To establish the share of Si replaced by Sn that gives SiGe (zinc blende) a volume per atom of 30.5 Å³, within 0.4 Å³, a series of PBE calculations is run in CP2K. Calculations are available only at 0, 25, 50, 75 and 100 %.

Starting at 25 %, the calculation gives 23.8 Å³. The value lies below the target, but with only one point the direction in which to proceed is undetermined. A run at 75 % gives 27.9 Å³.

The change was in the right direction, though insufficient. Continuing further, a run at 100 % gives 30.2 Å³. This lies within the tolerance, and no further runs are required.